Problem: which of 11 point defects in crystals that contain tin has a defect formation energy of 2.3 eV, within 0.1 eV? I calculate the defect formation energy with PBEsol in GPAW 26.7.0, one candidate at a time. The table below shows the maximum shift of a host atom for every candidate, taken from earlier calculations.

| candidate | crystal structure | defect | max. shift of a host atom (Å) |
|---|---|---|---|
| Si5Ge4Sn3C4 | P3m1 | C vacancy (site 1 of 4), cell of 47 atoms | 0.174 |
| Si3SnO8 | Cmmm | O vacancy (next to 1 O, 2 Si and 1 Sn), cell of 23 atoms | 0.776 |
| Li2AgSn | Heusler | Ag vacancy, cell of 31 atoms | 0.090 |
| Si2Ge9Sn | P3m1 | Sn-on-Ge antisite (site 5 of 9), cell of 36 atoms | 0.133 |
| Si3Ge4Sn | P3m1 | Si vacancy (site 1 of 3), cell of 31 atoms | 0.549 |
| SnPbTeS | R3m | S vacancy, cell of 27 atoms | 0.148 |
| Si3Sn | R3m | Cu interstitial, cell of 29 atoms | 0.052 |
| Ge2SnTe2Se | P3m1 | Se vacancy, cell of 23 atoms | 0.396 |
| GeSnO4 | Cmmm | Ge-on-Sn antisite, cell of 24 atoms | 0.124 |
| Si4Ge3Sn | P3m1 | Ge vacancy (next to 4 Ge), cell of 31 atoms | 0.323 |
| Si2GeSn | Pmm2 | Sn vacancy (site 1 of 2), cell of 23 atoms | 2.501 |

I choose using a trend from earlier results for point defects in crystals that contain tin: where the maximum shift of a host atom is larger, the defect formation energy is mostly higher as well.

My first choice is the Ag vacancy in Li2AgSn, which gives 0.6 eV. Since that falls short, I pick the Si vacancy in Si3Ge4Sn, with the larger maximum shift of a host atom of 0.549 Å. Its result is 2.7 eV. A linear estimate from the last two results gives a maximum shift of a host atom of about 0.462 Å. The closest remaining candidate is the Se vacancy in Ge2SnTe2Se (0.396 Å), which yields 2.3 eV. With this I have found the crystal for the target of 2.3 eV after three runs.